For PbTiO3 (P4mm), the strain along [100] under uniaxial stress is varied until the calculated density equals 7.846 g/cm³ within 0.010 g/cm³. All runs use PBEsol in Quantum ESPRESSO 7.5. Calculations are available only at the settings -3.6, -2.4, -1.2 and 0 %.

A first calculation at 0 % gives a value of 7.935 g/cm³. First run: extreme setting, value too high. Only the settings on one side remain, so -1.2 % comes next. Result: 7.849 g/cm³. This is close enough to the target of 7.846 g/cm³, and the search stops.